The task is to find, among 10 point defects in crystals that contain germanium, a crystal with a maximum gap near the Fermi level of 0.47 eV to within 0.09 eV. Each candidate is calculated in turn with r2SCAN in VASP. Earlier calculations provide the distance to the site's neighbours for every candidate, as summarised below.

```
candidate	crystal structure	defect	mean distance to neighbours (Å)
SiGeSn2O8	Cmmm	Sb-doped, cell of 48 atoms	2.0406
Zn4GeSnO8	F-43m	Sb-doped, cell of 28 atoms	2.2414
SiGe5	C2/m	Ga-doped, cell of 24 atoms	2.4262
GeO2	Pbcn	H-doped, cell of 24 atoms	1.9959
Ge3N4	P31c	O-doped, cell of 28 atoms	1.9145
SiGe2Sn	I-42d	Sb-doped, cell of 32 atoms	2.7200
SiGeO4	P-42_1m	Sn-doped, cell of 24 atoms	1.9994
Si3Ge5Sn2	C2	20% C	2.0860
GeSnO4	Cmmm	12.5% Ta	1.9996
Li2GePbS4	I-42m	Al-doped, cell of 32 atoms	2.2413
```

For point defects in crystals that contain germanium, earlier results indicate that the maximum gap near the Fermi level is mostly smaller where the distance to the site's neighbours is larger, and the search made use of this. The search starts with O-doped Ge3N4, for which the maximum gap near the Fermi level is 2.10 eV. To bring the result down, we choose a crystal with a larger distance to the site's neighbours, Al-doped Li2GePbS4 at 2.2413 Å, which gives 2.56 eV. The result for Al-doped Li2GePbS4 moved away from the target, against the rule of thumb, so the distance to the site's neighbours is not all that counts. The search continues. Since the result lies above the target, we turn to a crystal with a larger distance to the site's neighbours, namely Sb-doped SiGe2Sn (2.7200 Å), which yields 0.45 eV. That places it within the tolerance, and the search concludes after three runs.